For SiGe5 (I-4m2), we want to find the pressure at which the volume per atom comes to 20.9 Å³, within 0.1 Å³. We answer this with calculations using PET-OMAD-S in UPET 0.3.1. The settings available to us are limited to 0, 1.5, 3 and 4.5 GPa, so the search has to stay within these values.

We begin at 0 GPa. This first run gives 22.2 Å³. Let us use what we know from physics. The current value is too high, and pressure lowers the volume per atom. That points us toward 3 GPa, and the calculation gives 21.4 Å³.

A straight line through the last two runs reaches the target at about 4.9 GPa. The nearest setting available is 4.5 GPa, and it gives 21.0 Å³. We have reached 20.9 Å³ within the tolerance, and the search ends here.